## Reaching a target mean nearest-neighbour distance in SiC (zinc blende) by varying the share of Si replaced by Sn

The question addressed by these MACE-MPA-0+D3(BJ) calculations in MACE is at which share of Si replaced by Sn the mean nearest-neighbour distance of SiC (zinc blende) equals 1.98 Å, within a tolerance of 0.01 Å. Only the settings 0, 25, 50, 75 and 100 % were available for the runs.

A first calculation at 75 % returns 2.02 Å.

The first value lies above the target, but with only one point the direction is unclear. A second run at 50 % gives 1.98 Å. The result lies within the tolerance, and the search is complete after two runs.